### Which pressure gives In2AgAu (P3m1) the required density

The task is to find the pressure at which the density of In2AgAu (P3m1) reaches 10.753 g/cm³, within 0.040 g/cm³. r2SCAN calculations in VASP provide the answer. The setup permits calculations at 0, 2, 3 and 4 GPa and at no other settings.

A first calculation at 0 GPa returns 10.255 g/cm³. The current result is too low, and pressure raises the density. The search therefore tries 2 GPa next and obtains 10.759 g/cm³. The result lies within the tolerance, which ends the search after two runs.